We look for the share of Ti replaced by Hf at which ZrTi3O8 (C222) has a lattice parameter c of 5.535 Å. A difference of 0.010 Å is allowed. The runs use PBE in VASP 6.6.1. The choice is limited to 0, 33.3, 66.7 and 100 %. A run at a setting in between is not possible.

We begin with 100 % and obtain 5.674 Å. We started at an extreme setting. The value there is too high. This leaves settings on one side only. Next comes 33.3 %, with a result of 5.537 Å. It is within the tolerance. So two runs were enough to reach the target.